Which of the crystals that contain potassium has the wanted band gap

Using r2SCAN0 in VASP 6.6.1, we calculate the band gap of 10 crystals that contain potassium one by one until we find a band gap of 6.21 eV within 0.20 eV. The crystal structures had been relaxed with r2SCAN before these calculations.

As a guide we use the mean atomic mass, known for all candidates and listed below.

| candidate | structure | mean atomic mass (u) |
|---|---|---|
| KScTi2O6 | Amm2 | 28 |
| KScZr2O6 | Amm2 | 36 |
| CsKTl2O2 | P-1 | 102 |
| KNiF3 | cubic perovskite | 31 |
| K2MgNiF6 | P4/mmm | 28 |
| CsKNb2O6 | P4/mmm | 45 |
| KMgF3 | cubic perovskite | 24 |
| KScHf2O6 | Amm2 | 54 |
| K2MnS2 | Ibam | 39 |
| KScSn2O6 | Amm2 | 42 |

In earlier work on crystals that contain potassium, crystals with a higher mean atomic mass mostly had a smaller band gap. We rely on this trend, within crystals that contain potassium, to pick the next candidate. We start with CsKNb2O6 and obtain 3.54 eV. With the value too low, the next choice is KMgF3, which has a lower mean atomic mass of 24 u and gives 11.01 eV. A linear estimate from the last two points suggests a mean atomic mass near 37 u. The closest remaining candidate is KScZr2O6, at 36 u, which gives 6.18 eV. That makes it the crystal we set out to find.